Calculations with PBEsol, performed in VASP for one candidate at a time, are used to find which of 11 crystals that contain tantalum has a formation energy of -0.602 eV/atom to within 0.070 eV/atom. Earlier calculations provide the mean nearest-neighbour distance for every candidate, as given in the following table.

| candidate | structure | mean nearest-neighbour distance (Å) |
|---|---|---|
| ZrHf2TaN4 | R-3m | 2.2243 |
| TaNbSi4 | P2 | 2.5670 |
| Ta5Nb2Ru7 | P4/mmm | 2.6944 |
| Ta4CN3 | Pm-3m | 2.1978 |
| Ta3Nb2Si3C2 | Imm2 | 2.3284 |
| TaNbSb2O10 | Pm | 1.9184 |
| Ta2V2WC5 | R-3m | 2.1409 |
| TaCu | R-3m | 2.7600 |
| ZrTaZnIr | P4mm | 2.7296 |
| Sr3Ta2O8 | R-3m | 1.9887 |
| TaSiAs | P4/nmm | 2.5964 |

For crystals that contain tantalum, earlier results indicate that the formation energy is mostly higher where the mean nearest-neighbour distance is larger. This trend is used to choose the next candidate. Starting with ZrHf2TaN4, one obtains a formation energy of -1.764 eV/atom. This is too low, so a crystal with a larger mean nearest-neighbour distance is taken next. The choice is TaSiAs, with a mean nearest-neighbour distance of 2.5964 Å, and it gives -0.585 eV/atom. It is thus the crystal that was sought, and the search ends here.